For W3MoTe3Se4S (Pm), the share of W replaced by Ti is sought at which the density comes to 7.044 g/cm³ (within 0.100 g/cm³). The runs use PBE+D3(BJ) in VASP. Only the settings 0, 33.3, 66.7 and 100 % are available for runs.

At 0 % the first run gives 9.010 g/cm³. Since the first run sat at one end of the range and came out too high, only the settings on the opposite side are left. 33.3 % is next and gives 8.034 g/cm³. A linear estimate from the last two runs gives about 67 %. The next run uses the nearest setting, 66.7 %, and gives 7.088 g/cm³. The target 7.044 g/cm³ is met within the tolerance, and the search ends.

Every run made so far is collected below, earliest first.

```
share replaced (%)  density (g/cm³)
0                             9.010
33.3                          8.034
66.7                          7.088
```